**Which of the crystals that contain arsenic has the wanted maximum zone-centre phonon frequency without LO shift**

Below, 9 crystals that contain arsenic are examined one at a time until one has a maximum zone-centre phonon frequency without LO shift within 20.0 cm⁻¹ of 355.1 cm⁻¹. Each maximum zone-centre phonon frequency without LO shift is calculated with LDA in CP2K.

The table below lists the volume per atom of each candidate, taken from earlier calculations.

| candidate | volume per atom (Å³) |
|---|---|
| GaIn3SbAs3 (Amm2) | 27.8 |
| KTl2AsO4 (I-42m) | 18.3 |
| As2Te3 (C2/m) | 27.5 |
| AlB2AsP2 (I-4m2) | 14.6 |
| Ga2SbAs (P3m1) | 25.0 |
| InAs (wurtzite) | 27.6 |
| Al2GaSb2As (Imm2) | 26.1 |
| AlGa4As5 (I-4) | 22.2 |
| GaIn2As3 (I-4m2) | 25.8 |

Among crystals that contain arsenic, a larger volume per atom has mostly gone with a lower maximum zone-centre phonon frequency without LO shift in earlier results. We use this to pick the next candidate. We start with InAs. Its maximum zone-centre phonon frequency without LO shift is 219.6 cm⁻¹. The value lies below the target. The next candidate, Ga2SbAs, has a smaller volume per atom of 25.0 Å³ and yields 257.4 cm⁻¹. A straight line through the last two results puts the target at a volume per atom of about 18.3 Å³. Of the remaining candidates, KTl2AsO4 comes nearest (18.3 Å³), and it gives 734.9 cm⁻¹. A linear estimate from the last two results points to a volume per atom of about 23.6 Å³. The closest candidate left is AlGa4As5, at 22.2 Å³. It gives 352.9 cm⁻¹. This is the crystal we were looking for, and the search ends here.